In this example we ask which of 11 crystals that contain aluminium has a maximum zone-centre phonon frequency without LO shift of 739.51 cm⁻¹, within 20.00 cm⁻¹. The maximum zone-centre phonon frequency without LO shift is calculated for one candidate at a time, using PBEsol in VASP. We start from earlier calculations, which provide the mean nearest-neighbour distance of each candidate. The following table summarizes them.

\begin{tabular}{lr}
\hline
candidate & mean nearest-neighbour distance (Å) \\
\hline
Al2In2Sb3P (Pmm2) & 2.578 \\
Al2BP3 (I-4m2) & 2.202 \\
AlGa2InP4 (Amm2) & 2.379 \\
LaYAl2O6 (Fm-3m) & 2.018 \\
YSc2AlN4 (P2/m) & 2.211 \\
AlGaCo2 (P4/mmm) & 2.451 \\
Ti4AlCoN2 (P-6m2) & 2.213 \\
LaAl2BiO6 (P4/mmm) & 2.035 \\
Sc2AlN3 (C2/m) & 2.133 \\
LaAlO3 (Imma) & 2.010 \\
Al2O3 (R3m) & 1.868 \\
\hline
\end{tabular}

Among crystals that contain aluminium, a larger mean nearest-neighbour distance has mostly gone together with a lower maximum zone-centre phonon frequency without LO shift in earlier results. This helps us decide which candidate to try next. We begin with Al2In2Sb3P. Its maximum zone-centre phonon frequency without LO shift comes out as 384.09 cm⁻¹. Since the value is too low, the next candidate should have a smaller mean nearest-neighbour distance. We take Sc2AlN3 (2.133 Å) and find 704.28 cm⁻¹. Assuming a straight line through the two most recent points, the target should correspond to a mean nearest-neighbour distance of about 2.084 Å. We therefore calculate LaAl2BiO6, whose mean nearest-neighbour distance of 2.035 Å is closest, and obtain 747.75 cm⁻¹. Since the value lies within the tolerance, this is the crystal we set out to find. In total the search required three runs.